### Target minimum direct gap among crystals of four elements

The 11 crystals of four elements are searched for a minimum direct gap of 1.37 eV, within 0.06 eV, by calculating one candidate at a time with PBE0 in PySCF 2.15.1. The structures used here are those relaxed with PBEsol. Already known for all candidates is the mean atomic mass:

```
candidate	structure	mean atomic mass (u)
Sn2Pb2Te3Se	C2/m	139.2
GaIn3As2P2	P3m1	78.2
ZnCdTeSe	P3m1	96.1
Al3SbAsP	Cm	51.4
CdHgSnTe4	I-4	134.6
InBPN	P3m1	42.7
Al3InSb2As2	P-4m2	73.6
Zn2CdHgSe4	P3m1	95.0
ScAl2GaN4	P-42m	28.1
AlBSbP	P3m1	47.6
AlIn2SbP2	Imm2	73.4
```

For crystals of four elements, earlier results link a higher mean atomic mass mostly to a smaller minimum direct gap. The search uses this to choose candidates.

The first candidate is AlIn2SbP2, with a minimum direct gap of 1.63 eV.

Since the value is too high, the search moves to a higher mean atomic mass: GaIn3As2P2 (78.2 u), giving 1.32 eV.

The value falls inside the tolerance, so the search stops with this crystal.